**Which of the films with (10-10) faces has the wanted ionisation energy**

Target ionisation energy: 6.21 eV, within 0.09 eV. Candidates: 11 films with (10-10) faces. Calculated one by one, PBE, CP2K. Geometry came from an earlier relaxation with PBEsol, not with the method used here.

Earlier calculations give the band gap of each candidate. They are listed below.

| candidate | crystal structure | film | band gap (eV) |
|---|---|---|---|
| LiBr(10-10) | wurtzite | 14.3 Å | 4.89 |
| Cs3RbI2Br2(10-10) | R-3m | 7.4 Å | 2.67 |
| Sc2Al3InN6(10-10) | P31m | 4.9 Å | 1.62 |
| BaSr2O3(10-10) | P-3m1 | 9.6 Å | 0.48 |
| Li3P(10-10) | P6_3/mmc | 14.6 Å | 0.35 |
| Al6SbAs3P2(10-10) | P31m | 6.0 Å | 0.87 |
| MgZnO2(10-10) | R-3m | 3.5 Å | 1.46 |
| Pb3Te2Se(10-10) | P-3m1 | 11.6 Å | 0.38 |
| ScAl3In2N6(10-10) | P31m | 14.8 Å | 1.72 |
| CsRbCl2(10-10) | P-3m1 | 8.0 Å | 4.53 |
| CdS(10-10) | wurtzite | 7.2 Å | 1.68 |

Among films with (10-10) faces, earlier results link a larger band gap to a higher ionisation energy in most cases. The choice follows this.

First calculation, Pb3Te2Se(10-10): 4.40 eV.

Under target, so larger band gap next. Candidate ScAl3In2N6(10-10), band gap 1.72 eV. Result: 5.36 eV.

From the last two results, a straight line points to a band gap of about 2.91 eV. Ran Cs3RbI2Br2(10-10) (2.67 eV): 4.52 eV.

Result for Cs3RbI2Br2(10-10) went the wrong way. Band gap alone does not decide it. Continuing. Under target, so larger band gap next. Candidate LiBr(10-10), band gap 4.89 eV. Result: 7.07 eV.

Linear estimate for band gap: 4.14 eV. CsRbCl2(10-10) is closest among those left, with 4.53 eV. Value 6.24 eV.

This crystal is the one we wanted. Search done after five runs.